Find the pressure at which Ti3Cu5IrW (Amm2) has a change in volume per atom of -2.8 %, within 0.1 %. The runs use PBEsol in Quantum ESPRESSO 7.5. We may compute the crystal at 2, 4, 6 and 8 GPa and at no other setting.

At 2 GPa, the first run gives -0.9 %. Too high already at the end setting: this leaves only the settings on one side. Trying 4 GPa next gives -1.9 %. By a straight line through the last two runs, the target lies at about 5.8 GPa. Running 6 GPa, the closest available, yields -2.8 %. This matches -2.8 % within the tolerance, which ends the search.